The aim was to find which of 13 crystals of space group Cmmm had a shear modulus of 43.5 GPa, within 3.0 GPa. The shear modulus was calculated with SevenNet-l3i5 in SevenNet, one candidate at a time. Earlier calculations had already given the mean nearest-neighbour distance of every candidate. These values were as follows.

| candidate | mean nearest-neighbour distance (Å) |
|---|---|
| MgMn2B2 | 2.0645 |
| TiMnGa2 | 2.6795 |
| BiAsO4 | 1.9510 |
| KLiTa2O6 | 2.1409 |
| YNiRh4 | 2.6271 |
| Hf2Ag | 3.0552 |
| LuYMgGe2 | 2.7534 |
| PtRuO4 | 1.9939 |
| MnAl4NiRh2 | 2.5600 |
| CaCdF4 | 2.2584 |
| TiNb3Ru4 | 2.6796 |
| Sn4TeSe3 | 3.0360 |
| HfTi2NbO8 | 2.0145 |

The choice of candidates followed earlier results for crystals of space group Cmmm, in which a larger mean nearest-neighbour distance mostly came with a lower shear modulus. Calculation began with MgMn2B2, whose shear modulus came out at 83.0 GPa. This was too high, so a crystal with a larger mean nearest-neighbour distance came next: YNiRh4, with 2.6271 Å. It gave 62.1 GPa. The value lay above the target. Sn4TeSe3, with a larger mean nearest-neighbour distance of 3.0360 Å, was calculated next and gave 21.9 GPa. The linear estimate from the last two results pointed to a mean nearest-neighbour distance of about 2.8163 Å, and LuYMgGe2, whose mean nearest-neighbour distance was 2.7534 Å, came closest of the remaining crystals. It gave 34.1 GPa. The value lay below the target. TiMnGa2, with a smaller mean nearest-neighbour distance of 2.6795 Å, was calculated next and gave 40.4 GPa. After five runs, the search was closed with no crystal found. The guiding rule and the earlier results placed the mean nearest-neighbour distance of the wanted crystal between 2.6271 Å and 2.6795 Å. No candidate left to try lay in this interval. The nearest value obtained was 40.4 GPa, for TiMnGa2.